**Thickness of a film with (110) faces needed for a chosen electron affinity in HgSe (zinc blende)**

Which thickness of a film with (110) faces brings the electron affinity of HgSe (zinc blende) to 5.12 eV? We accept results within 0.04 eV. Each run is done with VASP 6.6.1 at the HSE06 level. Before these calculations, all structures had been relaxed with PBE. Only the settings 6.7, 11.1, 15.5 and 20 Å are available for runs.

We start at 6.7 Å. The result is 4.49 eV.
Run one sat at the edge of the available settings. The value it gave was too low. So the search can only move one way from here. Next up is 15.5 Å, which gives 5.12 eV.
This matches 5.12 eV within the tolerance. No further runs are needed.